This search looks for the strain along [111] under uniaxial stress that gives MgO (rock salt) a minimum direct gap of 4.59 eV, to within 0.01 eV. Each run is a PBEsol calculation in Quantum ESPRESSO 7.5. The possible settings are 0, +0.5, +1 and +1.5 %. Values between them were not calculated.

At 0 %, the first result is 4.63 eV. A result that is too high at an extreme setting leaves settings on one side only. The search therefore continued with +0.5 %. This run gave 4.59 eV. The result lies within the tolerance. No further runs were needed.